The question is which of 14 crystals of space group I-42d has a band gap of 2.0 eV, within 0.1 eV. The band gap is calculated with LDA in GPAW, for one candidate at a time. The structures used here come from an earlier relaxation with PBEsol.

The mean atomic mass is already known for all candidates. It is given in the table below.

```json
[
  {"candidate": "CsInS2", "mean atomic mass (u)": 78},
  {"candidate": "LiGaTe2", "mean atomic mass (u)": 83},
  {"candidate": "GaAgTe2", "mean atomic mass (u)": 108},
  {"candidate": "Mg2SiO4", "mean atomic mass (u)": 20},
  {"candidate": "CuPN2", "mean atomic mass (u)": 31},
  {"candidate": "BeSnAs2", "mean atomic mass (u)": 69},
  {"candidate": "ZnCN2", "mean atomic mass (u)": 26},
  {"candidate": "Zn2SnO4", "mean atomic mass (u)": 45},
  {"candidate": "Mg2GeO4", "mean atomic mass (u)": 26},
  {"candidate": "InAlN2", "mean atomic mass (u)": 42},
  {"candidate": "MgCN2", "mean atomic mass (u)": 16},
  {"candidate": "LiInSe2", "mean atomic mass (u)": 70},
  {"candidate": "TiS2", "mean atomic mass (u)": 37},
  {"candidate": "Mg2SnO4", "mean atomic mass (u)": 33}
]
```

Earlier results for crystals of space group I-42d show that those with a higher mean atomic mass mostly have a smaller band gap. This guides the choice. The first candidate is InAlN2. Its band gap comes out as 1.4 eV. The result is too low. The next candidate is CuPN2, with a lower mean atomic mass of 31 u. It gives 2.0 eV. With 2.0 eV, CuPN2 meets the target of 2.0 eV. In total, two runs were needed.